We want the biaxial strain in the (001) plane at which the volume per atom of NbAs (I4_1md) reaches 18.3 Å³, within 0.1 Å³. PBE calculations in CP2K 2026.2 answer this. The runs exist for -2.4, -1.2, 0, +1.2 and +2.4 %, and for no other settings.

We start at 0 %. The result is 17.8 Å³. Here stretching a crystal usually gives it more volume. Our result is too low, so +2.4 % is the sensible next step. It yields 18.3 Å³. This lies within the tolerance of the target, so the search ends.